## Target c-axis Drude plasma energy of Sn (I4_1/amd) and the corresponding pressure

The question is at which pressure the c-axis Drude plasma energy of Sn (I4_1/amd) comes to 8.71 eV, within 0.04 eV. It was answered by calculations with PBE using VASP. Runs are restricted to the settings 0, 2, 4, 6 and 8 GPa.

The calculation at 6 GPa, the first of the series, gave 8.91 eV. The result exceeds the target. Since one run cannot indicate the direction, a further run was made at 2 GPa, which yielded 8.50 eV.

By a linear estimate, the target is reached at about 4.0 GPa. The run at the nearest setting, 4 GPa, yielded 8.73 eV. The target of 8.71 eV was thus met within the tolerance, and no further runs were made.